**Progress report: searching crystals that contain barium for a chosen bulk modulus**

We are looking for a crystal among 11 crystals that contain barium whose bulk modulus is 180.58 GPa, to within 6.00 GPa. Each candidate is calculated with r2SCAN in VASP, one after the other.

Previous calculations supply the mean nearest-neighbour distance of each candidate. They are summarised in the following table.

```
candidate           mean nearest-neighbour distance (Å)
BaAgAs (P6_3/mmc)                                2.9447
Ba2ZrTiO6 (P4mm)                                 2.1518
BaMgSi (P4/nmm)                                  3.0271
BaSrHf2O6 (P4/mmm)                               2.2288
Ba6SiGeO2 (P4/mmm)                               2.9050
BaSi2 (P4_332)                                   2.7647
Ba2ZrTiO6 (Fm-3m)                                2.1834
Ba6GeSnO2 (Fm-3m)                                2.9355
BaSrNbAlO6 (F-43m)                               2.1178
BaTaNO2 (P4/mmm)                                 2.2225
BaCaZr2O6 (P4/mmm)                               2.2369
```

Among crystals that contain barium, a larger mean nearest-neighbour distance has mostly gone together with a lower bulk modulus in earlier results. That trend helps decide which candidate to try next.

1. For the first candidate, BaCaZr2O6, the result is 165.27 GPa.
2. Since the value is too low, we picked Ba2ZrTiO6 (P4mm), which has a smaller mean nearest-neighbour distance of 2.1518 Å. The result is 150.60 GPa.
3. The result for Ba2ZrTiO6 (P4mm) moved away from the target, against the rule of thumb, so the mean nearest-neighbour distance is not all that counts. Since the value is too low, we picked BaSrNbAlO6, which has a smaller mean nearest-neighbour distance of 2.1178 Å. The result is 180.67 GPa.

This crystal is the one we were looking for, so the search stops here.